### Finding the pressure at which CsCaF3 (cubic perovskite) reaches a chosen minimum optical phonon frequency

Calculations with PBEsol in GPAW 26.7.0 are used to find out which pressure brings the minimum optical phonon frequency of CsCaF3 (cubic perovskite) to 104 cm⁻¹, to within 1 cm⁻¹. Calculations can only be carried out at the following settings: 0, 2, 4 and 6 GPa.

The first run, at 2 GPa, gives 96 cm⁻¹. The value is below the target. Since a single run does not show the direction, a second run at 6 GPa is needed, and it gives 111 cm⁻¹.

A straight line through the last two runs reaches the target at about 4.1 GPa. The nearest setting available is 4 GPa, which gives 103 cm⁻¹. With this value inside the tolerance, the search is finished.

The table below lists all the runs described above, in the order in which they were made.

\begin{tabular}{lr}
\hline
pressure (GPa) & min. optical phonon at Γ (cm⁻¹) \\
\hline
2 & 96 \\
6 & 111 \\
4 & 103 \\
\hline
\end{tabular}